This search aims to find the pressure at which CdZnS2 (P-4m2) attains a volume per atom of 22.130 Å³, to within 0.060 Å³, using Stillinger-Weber calculations in LAMMPS. Only the settings 0, 1.5, 3 and 4.5 GPa were available for the calculations, and any answer must be drawn from them.

The search opens with a run at 4.5 GPa, which gives 21.021 Å³. The value so far was too low. Because pressure lowers the volume per atom, the next run used 3 GPa, which gave 21.364 Å³. A linear estimate from the last two runs points to about -0.3 GPa, so we run at 0 GPa, the closest available setting, and obtain 22.157 Å³. This lies within the tolerance, so the search ends here.